Which of 8 crystals that contain nitrogen has an electronic permittivity of 4.740, within 0.020? We calculate the electronic permittivity one candidate at a time with PBEsol+D3(BJ) in VASP. We relax the crystal structures with PBE before these calculations.

Earlier calculations give the band gap for each candidate, as the table lists.

```
candidate    structure  band gap (eV)
AlB3N4           P-43m          3.435
Al3BN4           P-43m          3.228
AlN        zinc blende          3.176
Si3N4           P6_3/m          4.106
Si3N4            Fd-3m          3.210
BN         zinc blende          4.271
GaAlN2            P3m1          2.387
AlBN2            P-4m2          2.915
```

Earlier results for crystals that contain nitrogen show that those with a larger band gap mostly have a lower electronic permittivity, and this guides the choice. Our first calculation, for Si3N4 (P6_3/m), yields an electronic permittivity of 4.329. The result is too low, so we move to a crystal with a smaller band gap: AlB3N4, with 3.435 eV. It gives 4.740. This crystal meets the criterion, and the search closes.